This study searches among 11 phosphorus-doped crystals for one with a change in volume per atom of -0.818 %, to within 0.200 %, calculating candidates one by one with PBE in VASP.

The table below gives the distance to the site's neighbours of each candidate, taken from earlier calculations.

| candidate | crystal structure | defect | mean distance to neighbours (Å) |
|---|---|---|---|
| InAs | zinc blende | P-doped, cell of 32 atoms | 2.61 |
| HfCdAu2Sn2 | R3m | P-doped, cell of 24 atoms | 3.13 |
| Nb2AlC | R-3m | P-doped, cell of 28 atoms | 2.35 |
| Cd5HgTe5S | P3m1 | P-doped, cell of 36 atoms | 2.53 |
| InN | wurtzite | P-doped, cell of 36 atoms | 2.46 |
| Zr3O | R-3c | P-doped, cell of 32 atoms | 2.48 |
| Si13Ge | R3m | P-doped, cell of 42 atoms | 2.36 |
| InGaZnO4 | R3m | P-doped, cell of 28 atoms | 2.42 |
| CaMgAsBr | Pmm2 | P-doped, cell of 32 atoms | 2.60 |
| Na2LiC3N3O3 | Cm | P-doped, cell of 36 atoms | 1.60 |
| HfNbAlC | P-3m1 | P-doped, cell of 32 atoms | 2.35 |

Previous work on phosphorus-doped crystals indicates that a larger distance to the site's neighbours usually accompanies a smaller change in volume per atom. This relation helps decide which candidate to try next.

The search starts with P-doped HfNbAlC. Its calculated change in volume per atom is 2.474 %. The result lies above the target, so the next choice is P-doped InAs, with a larger distance to the site's neighbours of 2.61 Å. This gives -0.716 %. The result falls within the tolerance, so this crystal is the one sought, found after two runs.